Which biaxial strain in the (0001) plane gives VCu3SeS3 (R3m) a density of 4.48 g/cm³, within 0.01 g/cm³? Runs with PBEsol in VASP are carried out until this is settled. Each run must use one of the following settings: 0, +0.75, +1.5 and +2.25 %.

The run at +1.5 % serves as a starting point and gives 4.40 g/cm³. The value obtained so far is too low. Since stretching a crystal usually lowers its density, the next run uses 0 %, which gives 4.48 g/cm³. The result falls within the tolerance, and the search stops after two runs.